So here's the problem: of 10 crystals that contain titanium, which one has a density of states near the Fermi level of 0.39 states/eV per atom, to within 0.05 states/eV per atom? We'll compute the density of states near the Fermi level one candidate at a time, with PBEsol in VASP.

The table below lists the mean nearest-neighbour distance for every candidate, taken from earlier calculations.

<table>
<tr><th>candidate</th><th>structure</th><th>mean nearest-neighbour distance (Å)</th></tr>
<tr><td>NaTiSe2</td><td>R-3m</td><td>2.6703</td></tr>
<tr><td>Hf2TiC2N</td><td>P-3m1</td><td>2.2263</td></tr>
<tr><td>TiTaSiGe</td><td>Pm</td><td>2.5225</td></tr>
<tr><td>Ti2Ga3</td><td>P4/m</td><td>2.6257</td></tr>
<tr><td>Ti3Au</td><td>Cu3Au type</td><td>2.8400</td></tr>
<tr><td>TiAl2Pt3</td><td>P-3m1</td><td>2.5876</td></tr>
<tr><td>Ti3Ag</td><td>P6_3/mmc</td><td>2.8063</td></tr>
<tr><td>TiPdSi2</td><td>Pmmm</td><td>2.6447</td></tr>
<tr><td>Ti2Nb3CN4</td><td>Immm</td><td>2.1470</td></tr>
<tr><td>Ti3Mo2C2N3</td><td>R3m</td><td>2.1117</td></tr>
</table>

Earlier results for crystals that contain titanium show that those with a larger mean nearest-neighbour distance mostly have a higher density of states near the Fermi level. That gives us a way to choose the next candidate.

The first candidate is Ti3Ag, which gives 1.62 states/eV per atom.

We're over the target, so the next candidate should have a smaller mean nearest-neighbour distance. Ti2Nb3CN4 has 2.1470 Å, and it comes out at 0.42 states/eV per atom.

This result falls within the tolerance, which makes this crystal the one being looked for.